Solution: choosing one of the crystals that contain zirconium by its Young's modulus

Question: which of these 8 crystals that contain zirconium reaches a Young's modulus of 194 GPa, within 6 GPa? I answer it by calculating candidates one by one with PET-OMat-S in UPET.

Earlier calculations give the formation energy of each candidate, as listed below.

```
candidate	structure	formation energy (eV/atom)
Zr4Co4BiSb3	P-43m	-0.669
ZrHfTi2N2	Cmmm	-1.317
ZrTi6C2N5	Cm	-1.529
YZr2Al3Ni3	Cm	-0.632
ZrNbSi2	Pmmm	-0.426
ZrHf2WN4	Cmmm	-1.342
CaZrC4	C2/m	-0.068
Zr5SiN8	R-3m	-1.333
```

I choose using a trend from earlier results for crystals that contain zirconium: where the formation energy is higher, the Young's modulus is mostly lower.

First I calculate ZrHf2WN4: 275 GPa. Too high. I move to a higher formation energy and choose Zr4Co4BiSb3 (-0.669 eV/atom), which gives 191 GPa. This crystal meets the requirement, and the search ends.